# Finding the biaxial strain in the (001) plane that gives TaAlF5 (Immm) a target mean nearest-neighbour distance

Which biaxial strain in the (001) plane brings the mean nearest-neighbour distance of TaAlF5 (Immm) to 1.8459 Å, within 0.0007 Å? Calculations with PBE+D3(BJ) in the unnamed code can answer this. Please keep in mind that only 0, +1.5, +3 and +4.5 % can be computed. Intermediate settings are not accessible.

At +4.5 %, the calculation gives 1.8498 Å. At this point the result is too high. It is known that stretching a crystal usually moves its atoms apart, so the search moves to +3 %. This gives 1.8455 Å. This lies within the tolerance, so the search ends here. By interpolating the calculated results, the setting for exactly 1.8459 Å comes out at approximately +3.14 %.